For Si3Ge3N8 (Pm), the biaxial strain in the (100) plane giving a density of 4.265 g/cm³ within 0.008 g/cm³ is sought through PET-OMat-S calculations in UPET 0.3.1. The accessible settings are limited to -1.5, -0.75, 0, +0.75 and +1.5 %.

We start at -1.5 % and obtain 4.307 g/cm³. The value so far is too high. Since stretching a crystal usually lowers its density, the next run uses 0 % and gives 4.227 g/cm³. A straight line through the last two runs reaches the target near -0.71 %. The nearest available setting, -0.75 %, gives 4.267 g/cm³. This lies within the tolerance of the target, so the search ends after three runs.

In order of execution, the calculations discussed above are as follows.

```
strain (%)	density (g/cm³)
-1.5	4.307
0	4.227
-0.75	4.267
```